Which biaxial strain in the (0001) plane gives Ge2As2Te4S (R3m) a mean nearest-neighbour distance of 2.73 Å, within 0.01 Å? Runs with LDA in CP2K 2026.2 settle it. Only -1, 0, +1 and +2 % are available as settings for the runs.

Starting point: 0 %, giving 2.75 Å.

The current result is too high. Because stretching a crystal usually moves its atoms apart, the step goes to −1 %. It gives 2.73 Å.

That meets the target 2.73 Å within the tolerance. Search complete after two runs.